We are looking for a crystal among 11 crystals that contain lead whose formation energy is -2.80 eV/atom, give or take 0.10 eV/atom. Each candidate is calculated separately with r2SCAN in VASP.

For every candidate, the mean atomic mass is known beforehand and listed here.

| candidate | structure | mean atomic mass (u) |
|---|---|---|
| Sr3HfPb2O9 | Cmmm | 66.6 |
| Pb8TeSe3S4 | Pm | 134.4 |
| VAg2PbO4 | P-6m2 | 67.2 |
| SnPb3 | P-4m2 | 185.1 |
| Nb3Pb | Cu3Au type | 121.5 |
| Zn4Ge2SnPbAs8 | C2 | 83.3 |
| HfPbO3 | P4mm | 86.7 |
| CdPbSe2 | P6_3mc | 119.4 |
| Sr2HfPbO6 | Amm2 | 65.7 |
| BaZrHfPbO6 | I-4 | 71.0 |
| BaPbO3 | Imma | 78.5 |

Among crystals that contain lead, a higher mean atomic mass mostly goes with a higher formation energy, according to earlier results. That helps us decide which candidate to try.

We start with BaPbO3, which gives -1.96 eV/atom. We are above the target. The next crystal, Sr2HfPbO6, has a lower mean atomic mass (65.7 u) and gives -2.78 eV/atom. That matches the target within the tolerance, and the search ends with this crystal.